Which of the films with (110) faces has the wanted ionisation energy

We search 10 films with (110) faces for an ionisation energy of 10.5 eV, within 0.1 eV, calculating one candidate at a time with PBE0@PBE in GPAW. A relaxation with PBEsol preceded these calculations and fixed the structures.

The table lists the band gap of every candidate, taken from earlier calculations.

```json
[
  {"candidate": "ZnSe2(110)", "crystal structure": "Pa-3", "film": "6.6 Å", "band gap (eV)": 2.404},
  {"candidate": "SiGeO4(110)", "crystal structure": "I4_1md", "film": "4.3 Å", "band gap (eV)": 5.785},
  {"candidate": "In2TeS(110)", "crystal structure": "Pmn2_1", "film": "7.8 Å", "band gap (eV)": 1.919},
  {"candidate": "AgI(110)", "crystal structure": "rock salt", "film": "12.7 Å", "band gap (eV)": 2.587},
  {"candidate": "MgCdSe2(110)", "crystal structure": "I-42d", "film": "8.5 Å", "band gap (eV)": 3.623},
  {"candidate": "ZnS(110)", "crystal structure": "zinc blende", "film": "15.1 Å", "band gap (eV)": 4.279},
  {"candidate": "In2SbP(110)", "crystal structure": "–", "film": "8 Å, Sb at the surface", "band gap (eV)": 1.740},
  {"candidate": "SiS2(110)", "crystal structure": "I-42d", "film": "9.5 Å", "band gap (eV)": 4.279},
  {"candidate": "RbBr(110)", "crystal structure": "CsCl type", "film": "17.3 Å", "band gap (eV)": 5.633},
  {"candidate": "AlGaInSb2P(110)", "crystal structure": "C222_1", "film": "17.2 Å", "band gap (eV)": 1.921}
]
```

Earlier results for films with (110) faces show that those with a larger band gap mostly have a higher ionisation energy. This guides the choice among the candidates.

The first candidate is In2SbP(110), with an ionisation energy of 4.9 eV. To raise the result, we choose SiGeO4(110), whose band gap of 5.785 eV is larger. The calculation gives 10.4 eV. This result lies within the tolerance, which identifies the crystal being searched for.